# Candidates among point defects in crystals that contain carbon for a chosen change in volume per atom

The search covers 8 point defects in crystals that contain carbon, and ends when a candidate with a change in volume per atom of -0.70 %, within 0.10 %, is found. Each SevenNet-l3i5 calculation is done in SevenNet. For reference, the table below lists the distance to the site's neighbours of every candidate from previous calculations.

```
candidate  crystal structure                      defect  mean distance to neighbours (Å)
TiSiC2                P6_3mc                    12.5% Bi                           2.2322
Al6C3N2                 R-3m  Cl-doped, cell of 33 atoms                           2.4458
Hf4AlInC2              P-6m2  Cd-doped, cell of 32 atoms                           3.2413
Ta3Nb2C5                C2/m                    11.1% Hf                           2.2735
Si5C                    P3m1   B-doped, cell of 24 atoms                           2.0222
Hf3Nb2C5                R-3m   S-doped, cell of 30 atoms                           2.4864
V2AlC               P6_3/mmc  Pb-doped, cell of 32 atoms                           2.8869
Nb2SnC              P6_3/mmc                       25% O                           2.1693
```

Among point defects in crystals that contain carbon, a larger distance to the site's neighbours has mostly gone with a larger change in volume per atom in earlier results. The search uses this to pick the next candidate. Cl-doped Al6C3N2 is tried first and gives 4.67 %. The value is above the target. The next candidate has a smaller distance to the site's neighbours: B-doped Si5C, at 2.0222 Å, which gives -4.53 %. Drawing a straight line through the two latest results gives a distance to the site's neighbours of about 2.1985 Å. Nb2SnC with 25% O, with 2.1693 Å, is the nearest of those remaining and gives -0.66 %. This crystal is therefore the one that was looked for, and no further candidates need checking.